### Ge2As2Te5 (P-3m1): biaxial strain in the (0001) plane required for a specified minimum direct gap

Calculations with LDA in GPAW 26.7.0 are used to find the biaxial strain in the (0001) plane at which Ge2As2Te5 (P-3m1) has a minimum direct gap of 0.34 eV, within 0.01 eV. These calculations start from structures relaxed with another method, rev-vdW-DF2. The workflow accepts -1, 0, +1 and +2 % as settings and no others.

At 0 %, the first run yields 0.37 eV. Too high, but a single run cannot show which way to move. The second run, at +2 %, yields 0.30 eV.

The last two runs define a straight line that meets the target at about +0.9 %. The nearest possible setting, +1 %, yields 0.34 eV. At +1 % the value is 0.34 eV, which meets the target. The search ends after three runs.